# A wanted volume per atom sought among crystals that contain iron

A volume per atom of 12.546 Å³, to within 0.300 Å³, is the aim of a search among 11 crystals that contain iron. Candidates are calculated one at a time with PET-OMat-S in UPET 0.3.1.

For every candidate, the mean atomic mass is already available, as listed below.

```json
[
  {"candidate": "FeNi", "structure": "Cm", "mean atomic mass (u)": 57.27},
  {"candidate": "Mn2FeSn", "structure": "Heusler", "mean atomic mass (u)": 71.11},
  {"candidate": "FeNi6Pt", "structure": "Pmm2", "mean atomic mass (u)": 75.39},
  {"candidate": "Sr2CrFeSe6", "structure": "Fm-3m", "mean atomic mass (u)": 75.69},
  {"candidate": "CeFeSi", "structure": "P4/nmm", "mean atomic mass (u)": 74.68},
  {"candidate": "FeCoPtMo", "structure": "P4/nmm", "mean atomic mass (u)": 101.45},
  {"candidate": "FeCoP", "structure": "Pnma", "mean atomic mass (u)": 48.58},
  {"candidate": "AlFe2W", "structure": "Heusler", "mean atomic mass (u)": 80.63},
  {"candidate": "MnFeCoPd", "structure": "P4mm", "mean atomic mass (u)": 69.03},
  {"candidate": "Fe7NiB4", "structure": "Amm2", "mean atomic mass (u)": 41.07},
  {"candidate": "FeNiSi2", "structure": "Pmn2_1", "mean atomic mass (u)": 42.68}
]
```

It is known from earlier results for crystals that contain iron that the volume per atom is mostly larger when the mean atomic mass is higher. The search is directed accordingly.

1. As the first candidate, FeNiSi2 is calculated, and its volume per atom comes out as 11.872 Å³.
2. This is too low, so a crystal with a higher mean atomic mass is taken next: FeCoP, with 48.58 u. It gives 10.941 Å³.
3. The result for FeCoP moved away from the target, against the rule of thumb, so the mean atomic mass is not all that counts. The search is continued. As the value is too low, FeNi is calculated next, its mean atomic mass being higher at 57.27 u. The result is 11.244 Å³.
4. From a linear estimate through the last two results, the target corresponds to a mean atomic mass of about 94.61 u. The closest remaining candidate is FeCoPtMo, with 101.45 u, which yields 13.450 Å³.
5. With a straight line through the last two results, the target is placed at a mean atomic mass of about 83.35 u. Of the candidates left, AlFe2W is nearest, at 80.63 u, and the result is 12.496 Å³.

The target value of 12.546 Å³ is reached with this crystal, after five runs in total.